Finding the pressure that gives Na2TaNbO6 (Pmm2) a chosen volume per atom

This search looks for the pressure at which the volume per atom of Na2TaNbO6 (Pmm2) equals 12.188 Å³, to within 0.040 Å³. All runs are done with LAK in VASP. The available settings are 0, 3, 6, 9 and 12 GPa, and no others can be run.

The first setting is 0 GPa, and it gives 12.840 Å³. So far the result is too high. It is known that pressure lowers the volume per atom. This points to 6 GPa as the next setting, which gives 12.373 Å³.

A straight line through the last two points crosses the target at about 8.4 GPa. Of the available settings, 9 GPa is nearest. It gives 12.184 Å³. That meets the target within the tolerance, so the search finishes with three runs.